In this example we have 14 crystals of four elements and want to find one whose net spin moment per atom is 0.168 μB, within 0.040 μB. The net spin moment per atom is calculated for one candidate at a time, using PBE in GPAW 26.7.0. The geometry of each crystal was taken from a previous relaxation, which used PBEsol as its method. We can draw on earlier calculations here, since they give the density of states near the Fermi level of every candidate. The table that follows summarizes them.

| candidate | structure | DOS within 0.2 eV of the Fermi level (states/eV per atom) |
|---|---|---|
| K2OsBr2Cl4 | Imm2 | 0.55 |
| Ba2CoHgO4 | P4/mmm | 0.37 |
| AlInCo6N2 | P4/mmm | 0.71 |
| FeNiPdRh | Pmmm | 0.78 |
| Mn6ZnInC2 | P4/mmm | 0.94 |
| CaCoNiBi2 | I-4m2 | 0.86 |
| BaHfTi2O6 | R32 | 0.38 |
| MnAlFePt | F-43m | 0.56 |
| Mn2Zn4FePt | Pmmm | 0.62 |
| Sr2CuSbO6 | Fm-3m | 0.32 |
| Mn6ZnSnC2 | P4/mmm | 0.75 |
| TaMnSi2Pb2 | C2/m | 0.58 |
| ZrCrCN | R3m | 0.53 |
| NbFeSn2O6 | P4/mmm | 0.34 |

Earlier work on crystals of four elements shows a trend that helps here, since a higher density of states near the Fermi level tends to come with a larger net spin moment per atom. Following this trend, we can pick the next candidate more sensibly.

For TaMnSi2Pb2, the first candidate, the result is 0.556 μB. This is too high, so we next try a crystal with a lower density of states near the Fermi level: BaHfTi2O6, whose density of states near the Fermi level is 0.38 states/eV per atom. It gives 0.155 μB. That is close enough to 0.168 μB, which makes this crystal the one we wanted. We needed two runs to find it.